## Finding the share of In replaced by Al at which GaInAs2 (R3m) reaches a chosen mean nearest-neighbour distance

Using VASP and PBEsol, we search for the share of In replaced by Al at which GaInAs2 (R3m) reaches a mean nearest-neighbour distance of 2.4988 Å within 0.0020 Å. Calculations are available only at the following settings: 0, 25, 50, 75 and 100 %.

At 50 %, the first result is 2.4735 Å.
Because the result is too low and one run gives no direction, we add a run at 25 %, which yields 2.4855 Å.
That step went the right way but not far enough, so the next run is at 0 %, further on. It gives 2.4995 Å.
With this result inside the tolerance, the search ends after three runs.